For Ge2SnN4 (Pm), the volume per atom is to be brought to 13.832 Å³, within 0.008 Å³, by choice of strain along [100] under uniaxial stress. Each run is a calculation with PBE in VASP. The calculations are restricted to the settings -2.25, -1.5, -0.75 and 0 %.

Starting at 0 % gives 13.989 Å³. The last result is too high, and stretching a crystal usually gives it more volume. Accordingly, -0.75 % is tried next. It yields 13.938 Å³. Fitting a straight line to the last two runs gives roughly -2.31 %. The closest setting is -2.25 %, where the value is 13.836 Å³. This meets the target 13.832 Å³ within the tolerance. The search ends, having taken three runs.